In this part we want to find the share of Sn replaced by Ge at which the formation energy of SrCaSn (Pnma) reaches −0.670 eV/atom, within 0.004 eV/atom. To answer this we ran calculations with PBEsol in VASP. Our choice was restricted to the settings we could actually run, which were 0, 25, 50, 75 and 100 %.

The run at 25 % comes out at −0.692 eV/atom.

This is too low, and one run cannot tell us which way to go, so we tried 50 % next. It gives −0.668 eV/atom.

This is close enough to −0.670 eV/atom, and we are done after two runs.

Between the runs we made, exactly −0.670 eV/atom should be reached near 47.9 %.